**Screening crystals that contain ruthenium for a wanted density of states near the Fermi level**

We are looking for a crystal among 10 crystals that contain ruthenium with a density of states near the Fermi level of 0.861 states/eV per atom, give or take 0.020 states/eV per atom. Each candidate is calculated in turn with MS2 in GPAW. The structures used here come from an earlier relaxation with r2SCAN.

For each candidate the mean atomic mass is already available:

```
candidate         mean atomic mass (u)
Ta2Ru (I4/mmm)                     154
TiNbRu2 (P4/mmm)                    86
IrRuO4 (Cmmm)                       60
Nb2Ru (I4/mmm)                      96
Al4CuRu (C2/m)                      45
TiTaRu2 (P4/mmm)                   108
VRu (Imma)                          76
RuBiO3 (R3c)                        72
NbRu (CsCl type)                    97
AlRu (CsCl type)                    64
```

Among crystals that contain ruthenium, a higher mean atomic mass has mostly gone together with a higher density of states near the Fermi level in earlier results, which helps guide the choice here.

1. Our first calculation is for IrRuO4. The result is 0.437 states/eV per atom.
2. Since that falls short, we go for a higher mean atomic mass. NbRu, with a mean atomic mass of 97 u, gives 1.459 states/eV per atom.
3. A linear estimate from the last two results points to a mean atomic mass of roughly 75 u. The closest remaining candidate is VRu, at 76 u, which gives 0.870 states/eV per atom.

This one is close enough to 0.861 states/eV per atom: VRu gives 0.870 states/eV per atom. That makes three runs altogether.